Tuning the minimum direct gap of GaN (zinc blende) by pressure

Looking for the pressure that gives GaN (zinc blende) a minimum direct gap of 1.61 eV (within 0.01 eV). Using PBE in FLEUR. We can compute at 0, 1.5, 3 and 4.5 GPa and at no other settings.

First calculation at 0 GPa gives 1.56 eV. Too low at the first run, which sat at the edge of the settings. So we can only go one way. The next run uses 3 GPa. Result: 1.66 eV. From a straight line through the last two results: about 1.5 GPa. Nearest setting, 1.5 GPa, gives 1.61 eV. This is within the tolerance of the target. The search ends.